Which of these 10 crystals of space group I-4m2 has a band gap of 3.79 eV, within 0.10 eV? To find out, we calculate the band gap candidate by candidate, with PBE in GPAW. From earlier calculations, the mean nearest-neighbour distance of each candidate is already known. The values are listed below.

```
candidate,mean nearest-neighbour distance (Å)
TiSi2C3,1.93
HfCoPtSi2,2.44
SnAs2Te2S2,2.73
ZrTaCoSi2,2.51
Al2InAs3,2.52
Al2GaAsP2,2.41
YTaGe2O8,1.85
KAlH4,1.83
NiO,1.94
AlIn2P3,2.49
```

The choice is guided by what earlier results show for crystals of space group I-4m2. Within this group, a larger mean nearest-neighbour distance mostly comes with a smaller band gap.

The calculation for Al2GaAsP2 comes first and gives 1.60 eV. That lies below the target, so we look for a smaller mean nearest-neighbour distance. The choice is YTaGe2O8, whose mean nearest-neighbour distance is 1.85 Å, and the result is 3.55 eV. This is too low, so we turn to a crystal with a smaller mean nearest-neighbour distance: KAlH4, whose mean nearest-neighbour distance is 1.83 Å. It gives 3.74 eV. Since this falls within the tolerance, this crystal is the answer, found after three runs.